### Tuning the band gap of AlBPN (P3m1) through the strain along [11-20] under uniaxial stress

We vary the strain along [11-20] under uniaxial stress for AlBPN (P3m1). The goal is a band gap of 2.060 eV, within 0.001 eV. The calculations use HSE06@PBE in GPAW. The atomic positions and cells had already been relaxed with PBEsol. The runs are limited to -1, -0.5, 0, +0.5 and +1 %.

We begin with 0 %. This gives 2.057 eV.

This value is too low. One run does not show which way to go. So we make a second run at +0.5 %. It gives 2.060 eV.

The tolerance is met. The search took two runs in total.